The question here is at which biaxial strain in the (110) plane the minimum direct gap of Si (diamond) reaches 3.040 eV, within 0.040 eV. We answer it with HSE06@PBE calculations in GPAW. Before these calculations, all structures were relaxed with PBEsol. The available settings are limited to 0, +1.2, +2.4 and +3.6 %.

At 0 %, the first calculation yields 3.301 eV. The first run already used a setting at one end of the range, and its result came out too high. That leaves only the settings on one side, so the next run uses +1.2 %, which gives 3.066 eV. The result falls within the tolerance, so the search is finished after two runs.